To identify a crystal with a mean nearest-neighbour distance of 2.10 Å (tolerance 0.03 Å) among 13 crystals that contain copper, PBE calculations were run in VASP 6.6.1 for one candidate at a time.

The search was guided by the known mean atomic mass of each candidate, given in the table below.

| candidate | structure | mean atomic mass (u) |
|---|---|---|
| NiCuO2 | P4/mmm | 38.6 |
| Cu2AuPdSn4 | P2/m | 113.2 |
| AlNi2Cu2 | I4/mmm | 54.3 |
| CuIrO3 | R-3c | 60.8 |
| NaCuO | P4/mmm | 34.2 |
| Cs2AlCuCl6 | P4/mmm | 56.9 |
| Mg5Cu2O7 | I4/mmm | 25.8 |
| Al2CoCu | R3m | 44.1 |
| CoCuAg2 | R3m | 84.6 |
| Mg3Cu3Sb4 | P-43m | 75.1 |
| TiCu | Pmma | 55.7 |
| Fe2Ni5Cu | Pmmm | 58.6 |
| TiCoCuPt | Pmmm | 91.4 |

The choice was guided by earlier results for crystals that contain copper, in which a higher mean atomic mass mostly went with a larger mean nearest-neighbour distance.

Starting with AlNi2Cu2, we obtained 2.47 Å.

The value was above the target. A crystal with a lower mean atomic mass, Mg5Cu2O7 at 25.8 u, was calculated next and yielded 2.10 Å.

This crystal met the requirement, and the search ended after two runs.